**Target density of Co3InN (Pm-3m): scan over strain along [111] under uniaxial stress**

The aim was to find the strain along [111] under uniaxial stress at which the density of Co3InN (Pm-3m) reached 8.912 g/cm³, within 0.007 g/cm³. This was answered with PBE calculations in GPAW 26.7.0. Only the settings -2, -1, 0, +1 and +2 % were available for the runs.

The run at 0 % came first and gave 8.874 g/cm³. The value so far was too low. Since stretching a crystal usually lowers its density, the next run used -2 %, which gave 8.941 g/cm³. A linear estimate from the last two runs put the target at about -1.1 %. The run was made at -1 %, the nearest available, and gave 8.908 g/cm³. The result fell within the tolerance, and no further runs were needed.